Which of 11 crystals with the half-Heusler structure has a maximum atomic spin moment of 1.648 μB, within 0.200 μB? We calculate the maximum atomic spin moment one candidate at a time with PBEsol in VASP.

For each candidate, the mean nearest-neighbour distance from earlier calculations is as follows.

| candidate | mean nearest-neighbour distance (Å) |
|---|---|
| ErCuSn | 2.769 |
| GdAuSn | 2.894 |
| VNiSb | 2.519 |
| TiCuMo | 2.561 |
| MnCoPb | 2.603 |
| ErAuSn | 2.883 |
| CoRuSi | 2.354 |
| ErAgSn | 2.890 |
| GdPtSb | 2.844 |
| VPtSi | 2.494 |
| ErNiBi | 2.766 |

In earlier results for crystals with the half-Heusler structure, the ones whose mean nearest-neighbour distance is larger mostly have a maximum atomic spin moment that is larger, so the mean nearest-neighbour distance is a useful guide here.

1. We start with ErAuSn, which gives a maximum atomic spin moment of 2.564 μB.
2. The value lies above the target, and ErCuSn, whose mean nearest-neighbour distance of 2.769 Å is smaller, is tried next. The result is 2.591 μB.
3. This time the rule of thumb did not hold: ErCuSn took us further from the target. So the mean nearest-neighbour distance is not all that matters here. The search goes on. Being too high, this points towards a smaller mean nearest-neighbour distance. The candidate MnCoPb, with a mean nearest-neighbour distance of 2.603 Å, gives 3.393 μB.
4. With MnCoPb, the result went the wrong way despite the rule of thumb. The mean nearest-neighbour distance is not the whole story, but we continue. Being too high, this points towards a smaller mean nearest-neighbour distance. The candidate VPtSi, with a mean nearest-neighbour distance of 2.494 Å, gives 1.001 μB.
5. The linear estimate from the last two results is a mean nearest-neighbour distance of about 2.523 Å. We take VNiSb, at 2.519 Å the nearest one left, and get 1.738 μB.

We have our answer: VNiSb, with 1.738 μB. That took five runs.